Target elastic constant C13 within a set of crystals that contain barium

This section searches 11 crystals that contain barium for one with an elastic constant C13 of 31 GPa within 3 GPa. Each candidate's elastic constant C13 is calculated in turn with PBE, using VASP 6.6.1.

Earlier calculations give the following values of formation energy for the candidates.

\begin{tabular}{lrr}
\hline
candidate & structure & formation energy (eV/atom) \\
\hline
BaLiBi & P-6m2 & -0.799 \\
BaCaHf2O6 & P4/mmm & -3.317 \\
BaSrZr2O6 & P4/mmm & -3.285 \\
Ba2ZrO4 & I4/mmm & -3.087 \\
BaNaGaF6 & P312 & -3.117 \\
BaMg2P2 & P-3m1 & -0.948 \\
BaTiAl2O6 & R-3 & -3.002 \\
BaSr2Ti3O9 & P-3m1 & -3.131 \\
K2BaS2 & P-3m1 & -1.435 \\
Ba2O3 & I4\_1md & -2.058 \\
Ba2LaSbO6 & R-3 & -2.620 \\
\hline
\end{tabular}

Among crystals that contain barium, a higher formation energy has mostly gone with a lower elastic constant C13 in earlier results. This trend is used to choose which candidate to try. The search starts with Ba2ZrO4, which gives 64 GPa. This is too high, so a crystal with a higher formation energy comes next: Ba2O3, whose formation energy is −2.058 eV/atom. It gives 49 GPa. A straight line through the two most recent results gives an estimated formation energy of −0.823 eV/atom for the target. BaLiBi, whose formation energy of −0.799 eV/atom is the nearest available, gives 9 GPa. Drawing a straight line through the two latest results gives a formation energy of about −1.491 eV/atom. K2BaS2, with −1.435 eV/atom, is the nearest of those remaining and gives 18 GPa. The search ends without a match. Judging by the results so far and the rule used to guide the search, the sought crystal should have a formation energy between −2.058 eV/atom and −1.435 eV/atom, yet none of the untried candidates falls within that range. The closest result was that of K2BaS2, at 18 GPa.